# Matching a wanted minimum direct gap among crystals of space group C2

One by one, 9 crystals of space group C2 can be calculated with SCAN in VASP. The question is which of them has a minimum direct gap of 0.66 eV, within 0.10 eV. These calculations start from structures that had already been relaxed with r2SCAN. What is known in advance is the mean atomic mass of each candidate, given in the following table.

```
candidate	mean atomic mass (u)
HfWO5	63.19
SiGeO4	27.45
In7As2P5	79.18
Li2TaNbO6	38.37
AlGaCu2Te2Se2	79.62
YScN2	40.47
Zn2Ge2AsP3	55.48
BaSr2Sn3O6	63.72
AlGaCu2Se2S2	55.73
```

A pattern from earlier results for crystals of space group C2 helps here: those whose mean atomic mass is higher mostly have a minimum direct gap that is smaller.

The first candidate is SiGeO4, with a minimum direct gap of 5.02 eV.

The value is above the target, so the next choice is AlGaCu2Te2Se2, with a higher mean atomic mass of 79.62 u, and it gives 0.72 eV.

This crystal meets the target, and the search stops here.